Among 13 crystals of space group I4_1md, a crystal with a band gap of 4.9 eV is sought, within a tolerance of 0.1 eV. Each candidate is calculated in turn, with LDA in GPAW. Structural relaxation was carried out separately, with PBEsol, before the present calculations.

The following table gives the known mean atomic mass of each candidate.

| candidate | mean atomic mass (u) |
|---|---|
| GeSnO4 | 43 |
| ZrTiO4 | 34 |
| SiCO4 | 17 |
| NbP | 62 |
| SnSiO4 | 35 |
| WMoN | 98 |
| TiSiO4 | 23 |
| Ga2TeS2 | 66 |
| HfSiO4 | 45 |
| In2Te3 | 122 |
| Sb2Te3 | 125 |
| SiGeO4 | 27 |
| HfTiO4 | 48 |

Among crystals of space group I4_1md, a higher mean atomic mass has in earlier results mostly gone with a smaller band gap, and the selection is made accordingly. For SnSiO4, the first candidate, the calculation gave 2.4 eV. The result falls short of the target. The next candidate is therefore SiCO4, whose mean atomic mass is lower at 17 u. Its result was 4.9 eV. This identifies the crystal in question, and no further candidates were examined.